**La2Ni2I (P-6m2): finding the biaxial strain in the (11-20) plane that gives a target volume per atom**

At which biaxial strain in the (11-20) plane does the volume per atom of La2Ni2I (P-6m2) come to 24.415 Å³, within 0.020 Å³? This is determined here by calculations with PBEsol, carried out in VASP. Only the settings -2.25, -1.5, -0.75 and 0 % were available for the runs.

The first run, at -1.5 %, gives 24.544 Å³.

At this point the result is too high. It is known that stretching a crystal usually gives it more volume. This points the search toward -2.25 %, where the value is 24.412 Å³.

Since this falls within the tolerance, the search is finished.

If one interpolates between the runs, 24.415 Å³ is obtained exactly at approximately -2.233 %.